The task is to find, among 10 crystals that contain tungsten, one with a formation energy of -2.4543 eV/atom, within 0.1000 eV/atom. Candidates are calculated one after another with PW91 in SIESTA.

The mean atomic mass of each candidate is already known and is listed below.

| candidate | structure | mean atomic mass (u) |
|---|---|---|
| TaW2O8 | Cmmm | 61.5 |
| WSiC2 | P3m1 | 59.0 |
| PtWMo2 | P4/mmm | 142.7 |
| W3Mo | Cmmm | 161.9 |
| Re7W | Pmmm | 185.9 |
| TiWSi4 | F222 | 57.3 |
| TaWSiGe | Pmm2 | 116.4 |
| TiW4 | C2/m | 156.6 |
| TiWO5 | I4mm | 44.5 |
| W3Mo | P-1 | 161.9 |

Among crystals that contain tungsten, a higher mean atomic mass has mostly gone with a higher formation energy in earlier results. This guides which candidate to try next.

The first candidate is TiW4, and its formation energy comes out as -0.0750 eV/atom. This is too high, so we move to a crystal with a lower mean atomic mass: TiWO5, with 44.5 u. It gives -2.4827 eV/atom. This crystal therefore meets the target of -2.4543 eV/atom, and the search is complete.